Target: volume per atom of W4SeS7 (P3m1) at 17.720 Å³ ± 0.040 Å³. Variable: biaxial strain in the (0001) plane. Method PBE+D3(BJ), program unnamed. Runs are available only at 0, +0.8, +1.6 and +2.4 %.

The first calculation, at +0.8 %, gives 17.953 Å³.
Because stretching a crystal usually gives it more volume, a value that is too high calls for a step toward 0 %. Run at 0 %: 17.714 Å³.
0 % gives 17.714 Å³, which meets the target of 17.720 Å³. Two runs in total.
By interpolation, 17.720 Å³ falls at roughly +0.020 %.